Question: at which share of P replaced by As does the volume per atom of Au2P3 (C2/m) reach 19.62 Å³, within 0.20 Å³? We answer this with r2SCAN calculations in VASP 6.6.1. Only the settings 0, 16.7, 66.7, 83.3 and 100 % are available for runs.

The search begins at 66.7 %, with a result of 21.67 Å³. Too high so far. We do not yet know which way to move, so we test 100 %. This gives 22.49 Å³. The last step went the wrong way. The next run is on the other side, at 16.7 %. It gives 19.62 Å³. The result falls within the tolerance. The search is done, with three runs in total.